### TiSiGe (Fdd2): setting the mean nearest-neighbour distance by adjusting the pressure

You wanted to know what pressure brings the mean nearest-neighbour distance of TiSiGe (Fdd2) to 2.585 Å, give or take 0.001 Å. I ran PBE calculations in VASP to find out. We can run at 0, 1.5, 3 and 4.5 GPa, but not at anything in between or beyond those.

A first calculation at 0 GPa came out at 2.594 Å. So far the value had come out too high. As pressure usually brings the atoms closer together, the sensible next step was 3 GPa, and that run gave 2.577 Å. A linear estimate from the last two points puts the target at roughly 1.6 GPa, so the next run was at 1.5 GPa, the closest available setting, giving 2.585 Å. That falls within the tolerance, so no further runs were needed.